**Finding the share of C replaced by N at which C (R-3m) reaches a chosen lattice parameter c**

The aim here is a lattice parameter c of 9.8951 Å for C (R-3m), accurate to 0.0060 Å, and the setting to vary is the share of C replaced by N. All runs use rev-vdW-DF2 in VASP 6.6.1. We should keep in mind that runs can only be made at the following settings: 0, 2, 3.12 and 6.25 %.

Starting at 2 %, we find 9.9077 Å.

The result lies above the target, and one run alone does not tell us the direction. At 0 % we get 9.9743 Å.

Since the change went the wrong way, the next run goes to the other side, at 3.12 %, and yields 9.8934 Å.

The result is close enough to the target of 9.8951 Å, and no further runs are needed.